At which pressure does Re (hcp) attain a volume per atom of 14.927 Å³, to within 0.020 Å³? This was determined from optB88-vdW calculations performed with VASP. Calculations are available only at the following settings: 0, 2.5, 5, 7.5 and 10 GPa.

The first run, at 0 GPa, gives 15.025 Å³. Because pressure lowers the volume per atom, a value that is too high indicates on which side the target lies. The next run was therefore made at 2.5 GPa and yielded 14.924 Å³.

The result is within the tolerance, so no further runs were required. By interpolation, the setting that would give exactly 14.927 Å³ is estimated at about 2.43 GPa.